The target is a Grüneisen parameter of 2.063 for AlIr (CsCl type), with a tolerance of 0.007. The setting varied is pressure. Each run is a PBE calculation in Quantum ESPRESSO. Calculations can be run at 0, 2.5, 5 and 10 GPa and at no other settings.

First run: 1.987 at 10 GPa. An extreme setting was tried first. The value it gave was too low. Only one direction is left open. With 5 GPa, the value is 2.049. The last change moved the value the right way. Going further, to 0 GPa, gives 2.124. The target is bracketed by 0 GPa and 5 GPa. A run at 2.5 GPa, inside that range, gives 2.086. The results for 2.5 GPa and 5 GPa lie on either side of 2.063. These two settings are neighbours, so nothing lies between them. Neither is close enough. 5 GPa comes closest, with 2.049. Interpolating in a straight line gives about 4.1 GPa.